## Screening crystals that contain bromine for a chosen band gap

Our task is to find, among 10 crystals that contain bromine, a crystal with a band gap of 6.22 eV, within 0.20 eV. Each candidate is calculated in turn with PBE0, using VASP. The starting point for these calculations was a set of structures already relaxed with PBEsol.

The table below lists the mean atomic mass of every candidate, which is known in advance.

```
candidate     structure  mean atomic mass (u)
MgSnPbBr6          P312                  92.2
Na5BrCl4           R-3m                  33.7
CsRbSnI3Br3          C2                 106.4
Cs4BrN            P-43m                 104.3
Cu4IBr3           P-43m                  77.6
K4Br3Cl           Im-3m                  53.9
Zn4GeBr4          P-43m                  72.6
K4IBr2Cl         I4/mmm                  59.8
Ca6As2Br3Cl3       P4mm                  52.6
MgPb2Br6          P-31m                 102.0
```

Among crystals that contain bromine, a higher mean atomic mass has mostly gone together with a smaller band gap in earlier results. We use this trend to decide which candidate to try next.

For the first candidate, Zn4GeBr4, the band gap comes to 1.78 eV. To raise the result, a candidate with a lower mean atomic mass is selected: Na5BrCl4 (33.7 u), giving 6.26 eV. With this result inside the tolerance, we have found the crystal we were looking for.